Of 13 crystals that contain aluminium, which reaches a bulk modulus of 109 GPa (tolerance 3 GPa)? Each candidate is calculated in turn with PET-OMAD-S in UPET 0.3.1. Formation energy of each candidate, from earlier calculations:

```
candidate    structure  formation energy (eV/atom)
Al2Ga3Sb4As        R3m                      -0.143
TiAlMoC          P-6m2                      -0.554
Al2In2Sb3As        R3m                      -0.126
TiNbAl10           R-3                      -0.225
Al8In2Sb5P5         Cm                      -0.251
Al5SbAs4           R3m                      -0.348
Al4AuPd           R-3m                      -0.533
AlTlPN          Pmc2_1                      -0.202
Ti3NbAl4        P4/mmm                      -0.386
Al3As2P             Cc                      -0.475
Zn2Al5Cu3           Cm                      -0.080
BaSrAl8           C2/m                      -0.215
AlIn2Sb2As       I-4m2                      -0.121
```

Earlier results for crystals that contain aluminium show that a higher formation energy mostly goes with a lower bulk modulus. This guides the choice of the next candidate.

The first candidate, AlTlPN, gives 93 GPa.

Being below the target, this result points to a crystal with a lower formation energy. Al8In2Sb5P5, whose formation energy is -0.251 eV/atom, gives 61 GPa.

The value for Al8In2Sb5P5 went the wrong way. The formation energy is evidently not the only factor. Since the value is below the target, Al3As2P follows, with its lower formation energy of -0.475 eV/atom. It gives 72 GPa.

A lower formation energy should raise the result. Candidate TiAlMoC (-0.554 eV/atom) gives 158 GPa.

Straight-line estimate: formation energy -0.509 eV/atom. Next: Al4AuPd, at -0.533 eV/atom. Result 108 GPa.

That matches the target within tolerance. The search ends with this crystal.